Aim: to find the biaxial strain in the (11-20) plane at which the strain normal to the plane of ScTaC2 (P6_3/mmc) reaches -0.611 %, within 0.060 %. Method: PBE calculations in VASP 6.6.1. The protocol allows calculations at -1, -0.5, +0.5 and +1 % and at no intermediate or further settings.

Starting at -0.5 %, the calculation yields 0.308 %. The current result is too high. It is known that a crystal that is stretched in a plane usually gets thinner across it, so the search moves to +0.5 %, where the value is -0.293 %. Estimate (straight line through the last two runs): about +1.03 %. Next run at +1 %, nearest available. Result: -0.574 %. This meets the target of -0.611 % within the tolerance, and the search stops here.